# Which biaxial strain in the (001) plane gives HfSiO4 (I4_1/amd) the wanted minimum direct gap

At which biaxial strain in the (001) plane does HfSiO4 (I4_1/amd) have a minimum direct gap of 5.551 eV, within 0.030 eV? The calculations below, done with PBEsol in the unnamed code, answer this. The setup allows runs at -3, -1.5, 0, +1.5 and +3 % and at no other settings.

Starting at 0 % gives 5.736 eV. Too high. One point does not tell which way to move, so the next run is at +3 % and gives 5.329 eV. The last two runs give a linear estimate of about +1.4 %. The next run is at +1.5 %, the nearest setting, and gives 5.547 eV. The result is within the tolerance. The search is finished after three runs.

Below is each run mentioned so far, in the sequence in which it was carried out.

```
strain (%)	minimum direct gap (eV)
0	5.736
3	5.329
1.5	5.547
```